The aim is to find, among 9 films that contain phosphorus, one with an electron affinity of 3.159 eV, to within 0.060 eV. The electron affinity is calculated with r2SCAN in VASP, one candidate at a time. The band gap of each candidate, from earlier calculations, is listed below.

| candidate | crystal structure | film | band gap (eV) |
|---|---|---|---|
| SrCaPCl(110) | P4/mmm | 15.2 Å | 0.9 |
| AlB3P2N2(010) | Cm | 6.1 Å | 1.2 |
| Al2In3As3P2(11-20) | R3m | 6.2 Å | 0.9 |
| AlIn2P3(010) | Cc | 10.5 Å | 1.9 |
| AlGa3P2N2(010) | Cm | 3.5 Å | 2.8 |
| In4CdP4Se(11-20) | R3m | 8.4 Å | 1.5 |
| Al4GaAsP4(11-20) | R3m | 5.8 Å | 0.7 |
| Ag3PS4(100) | Pmn2_1 | 15.1 Å | 2.0 |
| GaP(10-10) | wurtzite | 6.6 Å | 1.8 |

The choice is guided by earlier results for films that contain phosphorus: where the band gap is larger, the electron affinity is mostly smaller.

1. Starting with AlB3P2N2(010), the calculated electron affinity is 3.772 eV.
2. Too high, so the search moves to a larger band gap and takes GaP(10-10), with 1.8 eV. The result is 3.777 eV.
3. The rule of thumb fails for GaP(10-10), whose result lies further from the target. The band gap is not the only factor. The search goes on. As the value is above the target, Ag3PS4(100) is chosen next for its larger band gap of 2.0 eV. It yields 3.753 eV.
4. That is too high. The next candidate has a larger band gap: AlGa3P2N2(010) (2.8 eV), which gives 3.163 eV.

The result is close enough to the target, and the search among crystals stops here.